Finding a target density among crystals of space group P2/m that contain tellurium

In this part I wanted to find out which of 12 crystals of space group P2/m that contain tellurium has a density of 6.467 g/cm³, within 0.100 g/cm³. I calculated the density for one candidate at a time with r2SCAN in VASP 6.6.1.

The candidates and their known mean atomic mass are given in the following table.

```
candidate   mean atomic mass (u)
Pt3SnTe8                   143.7
CaY2Te4                    104.0
PdPtTe2S2                  103.5
Pb2TeSe                    155.2
Sn4TeSeS2                   93.2
ReSnTe4                    135.9
WTeO6                       50.9
PtSnTe4                    137.4
Sn3TeSe2                   106.9
MnGaTe2I                   101.4
Ge3TeSe2                    83.9
MgSn2PbTe4                 122.4
```

For crystals of space group P2/m that contain tellurium, earlier results suggest that the density is mostly higher when the mean atomic mass is higher. I used this rule to pick candidates. The first candidate I calculated was MnGaTe2I, and its density came out as 5.319 g/cm³. Since the result was below the target, I moved to a higher mean atomic mass and tried MgSn2PbTe4 (122.4 u), which gave 6.420 g/cm³. I took this crystal as the answer, having made two runs.